### Which of the crystals of four elements comes closest to a target band gap

The question is which of 16 crystals of four elements has a band gap of 2.95 eV, within 0.20 eV. The band gap is calculated with GLLB-SC in GPAW, one candidate at a time. All calculations start from structures already relaxed with PBEsol. Each candidate's mean atomic mass is already available and listed here.

| candidate | structure | mean atomic mass (u) |
|---|---|---|
| BeCd2HgS4 | Pmm2 | 70.3 |
| ZnCdSi2S6 | R3 | 42.6 |
| Na2Li2SeO | R3m | 25.8 |
| ZnCdHgS3 | P3m1 | 79.1 |
| Zn3CdTe2S2 | Amm2 | 78.5 |
| Al4GaInAs6 | P3m1 | 61.8 |
| Zn6Te4SeS | C2 | 84.5 |
| Cs2KYCl6 | Fm-3m | 60.7 |
| K2AgSbCl6 | Fm-3m | 52.1 |
| BaSrTi2O6 | Fm-3m | 41.7 |
| Al3Ga3As4P2 | P3m1 | 54.3 |
| Be3CdSeS3 | P3m1 | 39.3 |
| BaSrZr2O6 | Amm2 | 50.3 |
| CaHfAl2O6 | Imm2 | 36.9 |
| Zn3Bi2S2Cl8 | C2/m | 64.1 |
| BaZnAsF | P4/nmm | 74.2 |

For crystals of four elements, earlier results suggest that a higher mean atomic mass usually comes with a smaller band gap, so the choice follows that trend. I began with ZnCdHgS3 and got a band gap of 1.52 eV. That is too low, so a crystal with a lower mean atomic mass comes next: BeCd2HgS4, whose mean atomic mass is 70.3 u. It gives 2.08 eV. The last two results, joined by a straight line, reach the target at a mean atomic mass of about 56.6 u. So next is Al3Ga3As4P2, with 54.3 u, giving 1.81 eV. That moved away from the target for Al3Ga3As4P2, so the rule based on mean atomic mass clearly has limits. With the last result too low, ZnCdSi2S6 follows (mean atomic mass 42.6 u, which is lower), and it gives 2.81 eV. This crystal matches 2.95 eV within tolerance, which ends the search.